### Finding the share of Si replaced by C that gives Si (diamond) a chosen density

For Si (diamond), we search for the share of Si replaced by C at which the density equals 2.866 g/cm³ within 0.060 g/cm³. All runs use WC in SIESTA. Runs are possible at 0, 37.5, 50, 87.5 and 100 %, and at no other setting.

At 100 %, the first calculation yields 3.464 g/cm³. We start at the end of the available settings, and the value comes out too high. The remaining settings all lie on one side, so we take 87.5 % next and find 3.349 g/cm³. Through the last two results, a straight line hits the target near 35 %. At 37.5 %, the nearest setting we can use, we get 2.885 g/cm³. The result meets the target 2.866 g/cm³ within the tolerance, and we stop here after three runs.

Here are all the runs from the steps above, listed in the order in which they run.

| share replaced (%) | density (g/cm³) |
|---|---|
| 100 | 3.464 |
| 87.5 | 3.349 |
| 37.5 | 2.885 |